# Determination of the biaxial strain in the (11-20) plane at which CoCuSn2 (P-3m1) attains a target density

It was to be determined at which biaxial strain in the (11-20) plane the density of CoCuSn2 (P-3m1) comes to 8.649 g/cm³ within 0.010 g/cm³. Calculations were performed with VASP at the optB86b-vdW level. Calculations can be performed only at the following settings: -2.4, -1.6, -0.8 and 0 %.

Initially, 0 % was used, and 8.447 g/cm³ was obtained. So far the result is too low. It is known that stretching a crystal usually lowers its density. Accordingly, -1.6 % is chosen as the next setting, and 8.573 g/cm³ is obtained. According to a straight line through the last two runs, the target lies at about -2.57 %. The closest setting available, -2.4 %, gave 8.642 g/cm³. The tolerance is met, and the search is concluded with three runs in total.

The complete sequence of runs is given in the following table.

```
strain (%)  density (g/cm³)
0                     8.447
-1.6                  8.573
-2.4                  8.642
```